Which pressure brings the Fermi velocity of AgAuPd2 (C2/m) to 5.70 ×10⁵ m/s, within 0.02 ×10⁵ m/s? Calculations with PBE, done in VASP, settle this. The choice of setting is limited to 0, 5, 10 and 15 GPa.

First run at 0 GPa. Result: 5.29 ×10⁵ m/s. Run 1 was at an end of the available range. The value was too low. The search continues on the one remaining side. Setting 5 GPa gives 5.46 ×10⁵ m/s.

A straight line through the last two runs reaches the target at about 12.1 GPa. The nearest available setting is 10 GPa. It gives 5.60 ×10⁵ m/s. The last two runs define a straight line. It meets the target near 13.6 GPa. The closest setting is 15 GPa, which gives 5.70 ×10⁵ m/s. This is close enough. The search stops.